## Crystals of four elements: matching a target mean nearest-neighbour distance

Target: a mean nearest-neighbour distance of 2.062 Å, within 0.040 Å. The candidates are 10 crystals of four elements. Their mean nearest-neighbour distance is calculated one by one with r2SCAN in VASP. The mean atomic mass of every candidate is already known. It is listed below.

| candidate | structure | mean atomic mass (u) |
|---|---|---|
| Ta5NbPtIr | Pmm2 | 173 |
| ScAl2B5N8 | Cm | 17 |
| SrHf2PbO6 | P-6m2 | 75 |
| AlGaPN | Cm | 35 |
| GaIn3Sb3P | Pmm2 | 101 |
| SiGeSO3 | P1 | 30 |
| AlIn2SbAs2 | Imm2 | 88 |
| Li6VBr4Cl4 | I4/mmm | 37 |
| AlGaOs4O8 | F-43m | 70 |
| Y4AsClO4 | P2/m | 53 |

Earlier results for crystals of four elements show a trend. Those with a higher mean atomic mass mostly have a larger mean nearest-neighbour distance. This guides the choice. The rule applies only to crystals of four elements.

Y4AsClO4 is calculated first. Its mean nearest-neighbour distance is 2.379 Å. The result is above the target. So a crystal with a lower mean atomic mass comes next: ScAl2B5N8, at 17 u. It yields 1.655 Å. Linear estimate: the target lies at a mean atomic mass of about 37 u. Among those left, Li6VBr4Cl4 is closest, with 37 u. It gives 2.566 Å. The last two results define a straight line. It reaches the target at a mean atomic mass of roughly 26 u. SiGeSO3, at 30 u, is the nearest remaining crystal. It yields 1.728 Å. The result is below the target. So a crystal with a higher mean atomic mass comes next: AlGaPN, at 35 u. It yields 2.054 Å. The match is found. The search ends here, after five runs.